Our aim is to find the share of Ta replaced by Mo at which TaSiGe (I4mm) has a lattice parameter c of 8.330 Å, within 0.020 Å. To this end we carry out a series of PBE calculations in the unnamed plane-wave code. The calculations, however, can be carried out only at 0, 25, 50, 75 and 100 %, so any answer has to come from among these settings.

The search opens with a run at 75 %, which gives 8.166 Å. We are below the target and need a second point to see which way to go. At 100 % the calculation gives 8.081 Å. The straight line through the two most recent runs crosses the target at about 27 %. Taking the closest available setting, 25 %, we find 8.289 Å. A linear estimate from the last two runs places the target near 10 %. The nearest setting we can use is 0 %, and there the calculation gives 8.369 Å. The search ends without a setting that hits the target. The results for the neighbouring settings 0 % and 25 % bracket 8.330 Å, but neither lies within the tolerance. Interpolating linearly between them, the target would be reached at about 12 %, while the closest actual result is that of 0 %, 8.369 Å.